Which share of Si replaced by Ge brings the band gap of SiPbC2 (P-4m2) to 0.908 eV, within 0.040 eV? r2SCAN calculations in VASP 6.6.1 are made at several settings to find out. Before these calculations, all structures had been relaxed with PBE. Runs are available only at 0, 25, 50, 75 and 100 %.

At 100 %, the first result is 0.378 eV. Run one, at the end of the available range, fell short of the target. This left settings on a single side only. The next choice was 50 %, with a result of 0.898 eV. This lies within the tolerance of the target, so the search ends.